Goal: the biaxial strain in the (0001) plane at which the mean nearest-neighbour distance of In2SbI (P6_3mc) reaches 2.9210 Å, within 0.0020 Å. Calculations with PBE+D3(BJ) in VASP answer this. At present, runs can be done only at -1, 0, +1 and +2 %.

Starting at +2 % gives 2.9525 Å. So far the result is too high, and stretching a crystal usually moves its atoms apart. The search therefore moves to +1 %, giving 2.9409 Å. A straight line through the last two runs reaches the target at about -0.7 %. The nearest available setting, -1 %, gives 2.9197 Å. This is within tolerance of the target, so the search ends.